The question here is which biaxial strain in the (0001) plane gives GaInSe2 (P-6m2) a band gap of 0.71 eV, within 0.03 eV. We calculate the band gap with PBEsol+D3(BJ), using SIESTA. The crystal structures come from an earlier relaxation with r2SCAN+D3(BJ). Only the settings -1.6, -0.8, 0, +0.8 and +1.6 % are open to us for calculations.

We start at +0.8 % and obtain 0.39 eV. The value lies below the target. Since a single run does not tell us the direction, we try +1.6 % next and obtain 0.23 eV.

Drawing a straight line through the last two results, we place the target at about -0.80 %. At -0.8 %, the nearest setting we can use, the result is 0.69 eV. This meets the target of 0.71 eV within the tolerance, and the search finishes after three runs.